The biaxial strain in the (0001) plane at which the band gap of MgSiO3 (R-3) reaches 6.81 eV, within 0.09 eV, is determined from r2SCAN calculations performed with GPAW 26.7.0. Runs could be performed at -3, -1.5, 0, +1.5 and +3 % only.

The first run, at +3 %, gives 6.14 eV.

The value from the first run at an extreme setting was found to be too low, which left settings on one side only. +1.5 % was taken next and gave 6.61 eV.

The previous step brought the value closer to the target without reaching it. Continuing to -1.5 % gives 7.38 eV.

Since the target lies between the results at -1.5 % and +1.5 %, a run at 0 % is performed next, yielding 7.04 eV.

No setting meets the tolerance. The neighbouring settings 0 % and +1.5 % give results either side of the target of 6.81 eV, but neither lies close enough. The nearer is +1.5 %, with 6.61 eV, and a straight line between the two results reaches 6.81 eV at about +0.8 %.